# Crystals of space group C2/m selected by their effective hole mass

One by one, 10 crystals of space group C2/m are calculated with PBE in VASP, with the goal of finding an effective hole mass of 2.07 mₑ within 0.07 mₑ.

Each candidate's minimum direct gap is known from earlier calculations. These values are shown below.

| candidate | minimum direct gap (eV) |
|---|---|
| V2Zn2O7 | 2.47 |
| LiTl2Bi3Se6 | 0.75 |
| HfSiSn2O8 | 2.11 |
| Pb6Se5O | 0.39 |
| KHf2BiO6 | 3.26 |
| Sr2SiN2Cl2 | 3.08 |
| AlInS3 | 0.90 |
| Si3GeO8 | 3.55 |
| Na2LaLuS4 | 2.55 |
| Sr4NbAlO8 | 2.62 |

The choice of candidates is guided by earlier results for crystals of space group C2/m, in which a larger minimum direct gap usually came with a larger effective hole mass. We begin with HfSiSn2O8, for which the calculation gives 1.74 mₑ. This is too low, so a crystal with a larger minimum direct gap is chosen next: V2Zn2O7, with a minimum direct gap of 2.47 eV. It gives 1.89 mₑ. Fitting a straight line to the last two results places the target at a minimum direct gap of about 2.90 eV. Among those left, Sr2SiN2Cl2 with 3.08 eV comes closest, and the calculation returns 2.04 mₑ. This meets the target: Sr2SiN2Cl2 has a value of 2.04 mₑ, and the search is complete after three runs.